## Strain along [010] under uniaxial stress required for a given volume per atom of BiSbTe3 (P2/m)

For BiSbTe3 (P2/m), the strain along [010] under uniaxial stress is varied until the calculated volume per atom equals 34.602 Å³ within 0.020 Å³. All runs use PBE+D3 in VASP. Only the following settings can be evaluated: 0, +1, +2 and +3 %.

A first calculation at +1 % yields 34.461 Å³. At this stage the result is too low. It is known that stretching a crystal usually gives it more volume. The search therefore moves to +3 %, where the value is 34.632 Å³. As the runs at +1 % and +3 % bracket the target, +2 % is tried next. It gives 34.553 Å³. The search ends without a setting that satisfies the tolerance. Between the adjacent settings +2 % and +3 % the result crosses 34.602 Å³, but neither value is close enough. Of the two, +3 % comes closest with 34.632 Å³. Interpolating linearly, the target would be reached at about +2.6 %.